The question is at which biaxial strain in the (001) plane the volume per atom of CoCuSi2 (Pmc2_1) reaches 12.46 Å³, within 0.01 Å³. Calculations with PET-OMAD-S in UPET 0.3.1 answer it. Runs are possible only at the following settings: 0, +0.75, +1.5 and +2.25 %.

Run 1: +1.5 %. Result: 12.37 Å³.

The current value is too low. It is known that stretching a crystal usually gives it more volume. The next setting is chosen on that basis. The run uses +2.25 %. It gives 12.47 Å³. The target of 12.46 Å³ is met within the tolerance. The search stops here.